We run Quantum ESPRESSO with PBE on CoAuAs (P-62m) and change the pressure until the maximum atomic spin moment lands on 0.95 μB, within 0.01 μB. The geometry comes from another method: we relax each crystal structure with PBEsol before computing anything else. We can only run calculations at 0, 2.5, 5 and 7.5 GPa, so those are the settings we have to work with.

At 0 GPa, our first calculation gives 1.05 μB.

Starting at an end of the range, we get a value that is too high. That leaves one direction to search in. 5 GPa comes next and gives 0.95 μB.

We are within the tolerance now, so we can stop. In total it takes two runs.